### Matching a target band gap within crystals that contain zirconium

The aim is to find, among 13 crystals that contain zirconium, a crystal with a band gap of 2.38 eV, to within 0.20 eV. Each candidate is calculated in turn with r2SCAN+rVV10 in the unnamed code. I start from the formation energies of the candidates, which earlier calculations provide:

```
candidate            formation energy (eV/atom)
ZrTiSi (P-62m)                          -0.8692
Zr2TaSiC4 (P3m1)                        -0.1674
Zr2TiSnN4Cl4 (Fmm2)                     -1.5875
Zr2VWO8 (Cmmm)                          -3.0378
Ba2ZrTiO6 (Fm-3m)                       -3.5835
ZrHfTi2O8 (Pmmm)                        -3.5136
Ca2ZrGeO6 (Amm2)                        -2.9765
ZrTiS4 (P2_12_12)                       -1.6216
BaZr2PbO6 (P4/mmm)                      -3.1910
Mg2ZrTiO6 (P4/mmm)                      -2.7503
ZrTi2Pb3O9 (Cmmm)                       -2.6274
ZrNi6Si4 (P-6m2)                        -0.6856
Zr2VCN2 (P3m1)                          -1.4566
```

Earlier results for crystals that contain zirconium show that those with a higher formation energy mostly have a smaller band gap. I use this to guide the choice. First, BaZr2PbO6: 3.80 eV. Above the target, so the next candidate should have a higher formation energy. ZrTiS4, at -1.6216 eV/atom, gives 0.66 eV. Fitting a straight line to the last two results gives a formation energy of about -2.4813 eV/atom. The nearest candidate left is ZrTi2Pb3O9, at -2.6274 eV/atom, which gives 2.42 eV. That puts it within the tolerance of the target, so this is the crystal sought, found after three runs.